Using SevenNet-l3i5 in SevenNet, we go through 13 crystals of two elements one by one, looking for an elastic constant C44 of 65.5 GPa within 2.0 GPa.

We already have the volume per atom for all candidates from earlier calculations. Here they are:

```
candidate    structure  volume per atom (Å³)
PtSe         rock salt                  18.7
NbGe2           I4/mmm                  16.7
AlRu         CsCl type                  13.6
NbV3            P4/mmm                  14.8
GeSn       zinc blende                  28.9
Sn9C               I-4                  31.2
ScAl         CsCl type                  19.3
TiO2            P6_222                  20.2
PdRu             P-3m1                  14.8
NiRu5            P-3m1                  13.7
ZrPb3           I4/mmm                  27.5
InN        zinc blende                  16.2
Ge7C             P-43m                  21.0
```

In earlier results for crystals of two elements, the ones whose volume per atom is larger mostly have an elastic constant C44 that is lower, so the volume per atom is a useful guide here.

First up is Ge7C, with an elastic constant C44 of 23.4 GPa. That is too low, so a crystal with a smaller volume per atom is next: NiRu5, whose volume per atom is 13.7 Å³. It gives 66.5 GPa. So this is the one, and no further candidates need checking.